Adjusting biaxial strain in its plane to reach a target band gap in BiSbTe3 (single layer)

The aim is to find the biaxial strain in its plane at which the band gap of BiSbTe3 (single layer) reaches 0.680 eV, within 0.020 eV, using WC calculations in FLEUR. Before these calculations, all structures were relaxed with LDA. We can run the calculations at 0, +0.8, +1.6 and +3.2 %, and at no other settings.

Starting at 0 %, the calculation gives 0.785 eV. Starting from an end setting gave a result that is too high. The search therefore proceeds in the one direction left open, to +0.8 %, where the result is 0.724 eV. The linear estimate through the last two points is about +1.38 %. At +1.6 %, the nearest setting available, the result is 0.648 eV. At this point the search stops with no setting inside the tolerance. For the neighbours +0.8 % and +1.6 % the results enclose 0.680 eV, and the nearer one is +1.6 %, with 0.648 eV. Drawing a straight line between the two results gives about +1.26 % for the target.

In the table that follows, each run described so far is listed in the order in which it was made.

```
strain (%)  band gap (eV)
0                   0.785
0.8                 0.724
1.6                 0.648
```